### Searching crystals that contain cadmium for a target mean nearest-neighbour distance

We look among 17 crystals that contain cadmium for a mean nearest-neighbour distance of 2.2502 Å within 0.0300 Å, calculating one candidate after another with MACE-MPA-0+D3(BJ) in MACE. Already available for all candidates is the mean atomic mass:

```
candidate	mean atomic mass (u)
ZnCdTeSe (R3m)	96
Zn2CdO3 (P3m1)	49
MgZn2CdSe4 (Pm)	73
MnCdTe2 (Cm)	106
CdHgS2 (P-4m2)	94
Cd2P3I (C2/c)	74
Cd2SeS (P3m1)	84
CdHgTeSe (R3m)	130
Al2CdSnO6 (P-3m1)	38
ZnCd3O4 (C2/m)	58
Mg3ZnCd4Te8 (I-4m2)	101
Mg2ZnCdCl8 (P-1)	42
Cd3SeS2 (P-3m1)	80
Ce2CdSnO6 (R3)	61
ZnCdPbO4 (Pmma)	64
MnCdSe2 (Cm)	81
Li2CdGeS4 (Pmn2_1)	41
```

Guide: for crystals that contain cadmium, earlier results show a larger mean nearest-neighbour distance mostly where the mean atomic mass is higher.

First: CdHgTeSe, giving 2.7208 Å. Above the target, so a lower mean atomic mass is needed: Cd2SeS, at 84 u, gives 2.5805 Å. Too high. Next is ZnCd3O4, whose mean atomic mass is lower (58 u). Result: 2.2511 Å. This crystal is therefore the answer, found after three runs.